**Determination of the share of Mg replaced by Cd that sets the mean nearest-neighbour distance of Mg3Zn5O8 (Pm)**

To find the share of Mg replaced by Cd giving Mg3Zn5O8 (Pm) a mean nearest-neighbour distance of 1.9953 Å (tolerance 0.0020 Å), a series of SevenNet-l3i5 calculations was run in SevenNet. Calculations are available only at the following settings: 0, 33.3, 66.7 and 100 %.

Run 1 at 33.3 % gives 2.0099 Å. The result exceeds the target. A second run at 66.7 %, needed to establish the direction, yields 2.0211 Å. Reversing the direction, a run at 0 % gives 1.9965 Å. This is within the tolerance, and the search ends.

All runs are summarised below in the order of execution.

```
share replaced (%)  mean nearest-neighbour distance (Å)
33.3                                             2.0099
66.7                                             2.0211
0                                                1.9965
```